Which of 12 point defects in crystals that contain germanium has a maximum gap near the Fermi level of 1.240 eV, within 0.080 eV? To answer this, PBE calculations are run in GPAW 26.7.0 on one candidate after another.

The change in volume per atom of each candidate, known from earlier calculations, is listed in the table below.

| candidate | crystal structure | defect | change in volume (%) |
|---|---|---|---|
| Si7Ge5 | Cm | Al-doped, cell of 24 atoms | 0.59 |
| Si5GeN8 | Pm | 12.5% C | 2.32 |
| SiGeSe2S2 | C2 | Te-doped, cell of 36 atoms | 1.37 |
| GeSnSe4 | I-4 | In-doped, +1.5% biaxial strain in the (001) plane, cell of 30 atoms | -0.27 |
| SiGeN2O | Cm | Cl-doped, cell of 30 atoms | 3.05 |
| SiGe | zinc blende | 3.7% As | 0.21 |
| Si11Ge | P3m1 | B-doped, cell of 48 atoms | -1.94 |
| SiGe3 | R3m | Al-doped, cell of 28 atoms | 0.27 |
| Si5GeC4 | I-4 | Sn-doped, cell of 40 atoms | 2.27 |
| Si4Ge | Cm | Bi-doped, cell of 30 atoms | 1.88 |
| Ge5SnN8 | R-3m | O-doped, cell of 28 atoms | 1.73 |
| Si3Ge | P3m1 | Al-doped, cell of 48 atoms | 0.57 |

Among point defects in crystals that contain germanium, earlier results show that those with a larger change in volume per atom mostly also have a larger maximum gap near the Fermi level. This trend guided the choice of candidates. The first candidate is Al-doped Si7Ge5, and its maximum gap near the Fermi level comes out as 0.402 eV. Since the result lies below the target, the next candidate should have a larger change in volume per atom. This is Bi-doped Si4Ge, with 1.88 %, and its calculation gives 0.513 eV. With the result too low, Cl-doped SiGeN2O is chosen next for its larger change in volume per atom of 3.05 %. It gives 2.625 eV. By a linear estimate from the last two runs, the target lies at a change in volume per atom of about 2.28 %. The calculation for the nearest remaining candidate, Sn-doped Si5GeC4 with 2.27 %, gives 0.925 eV. The last two results define a straight line that reaches the target at a change in volume per atom of about 2.41 %. Of the candidates not yet calculated, Si5GeN8 with 12.5% C (2.32 %) is closest, and its result is 2.262 eV. After five runs, the search stops here. The change in volume per atom of the wanted crystal should lie between 2.27 % and 2.32 %, as follows from the results gathered so far and from the rule used to guide the search. No untried candidate has a change in volume per atom in this range, and the nearest value found was 0.925 eV for Sn-doped Si5GeC4.